We looked among 13 crystals of space group I-4 for one whose minimum direct gap came to 4.487 eV, within 0.100 eV, calculating one candidate after another with r2SCAN in the unnamed code.

For each candidate, the volume per atom was known from previous calculations. These values are collected in the following table.

| candidate | volume per atom (Å³) |
|---|---|
| AlIn2SbN4 | 14.9 |
| MgBeSi2As4 | 21.2 |
| GaInCu2Te4 | 28.8 |
| MgCdPb2P4 | 26.8 |
| Si4GeC5 | 10.6 |
| Si4SnC5 | 11.3 |
| MgCdSi2P4 | 21.0 |
| MgCdSn2P4 | 25.3 |
| MgCdGe2P4 | 22.2 |
| Si5GeN8 | 9.8 |
| ZnCuAgSiTe4 | 28.2 |
| AlAgSiS4 | 22.1 |
| NaCuRe2O8 | 14.7 |

Among crystals of space group I-4, a larger volume per atom had mostly gone together with a smaller minimum direct gap in earlier results. The search made use of this.

The calculation for AlAgSiS4, the first candidate, gave 3.519 eV. Too low, and the search moved to a smaller volume per atom, choosing AlIn2SbN4 (14.9 Å³), which gave 0.421 eV. Contrary to the rule of thumb, AlIn2SbN4 took the value further from the target. The volume per atom alone did not decide the outcome, and the search continued. With the result too low, the next pick was Si5GeN8, whose volume per atom was smaller at 9.8 Å³. It gave 4.469 eV. That was close enough to 4.487 eV, so this crystal was the one the search had been looking for. It took three runs.